Using PBEsol in Quantum ESPRESSO 7.5, we calculate the mean nearest-neighbour distance of 13 crystals that contain strontium one by one until a value of 2.0360 Å, within 0.0500 Å, is found. The table below gives the known mean atomic mass for every candidate.

| candidate | structure | mean atomic mass (u) |
|---|---|---|
| SrCrO3 | cubic perovskite | 38 |
| SrSc2TiO6 | R32 | 32 |
| Sr2TiReO6 | Fm-3m | 51 |
| BaSrTiSnO6 | F-43m | 49 |
| Sr3Te2Se | P-6m2 | 100 |
| Sr3VPO8 | R3m | 36 |
| SrLa2FeO6 | R-3 | 52 |
| Ba3SrTa2O9 | P-3m1 | 67 |
| CsSr2AsCl2 | P-6m2 | 76 |
| Sr2CN2Cl2 | C2/m | 41 |
| Sr2Y2P2C | P-6m2 | 61 |
| Ba2Sr2P2O | I4/mmm | 75 |
| Sr2HfRuO6 | C2/m | 55 |

Earlier results for crystals that contain strontium link a higher mean atomic mass to a larger mean nearest-neighbour distance in most cases, and the candidates are chosen accordingly.

For Sr2HfRuO6, the first candidate, the mean nearest-neighbour distance comes out as 2.0948 Å. To lower the result, we select SrLa2FeO6, with a lower mean atomic mass of 52 u. Its value is 2.0424 Å. This crystal meets the target, and no further candidates are examined.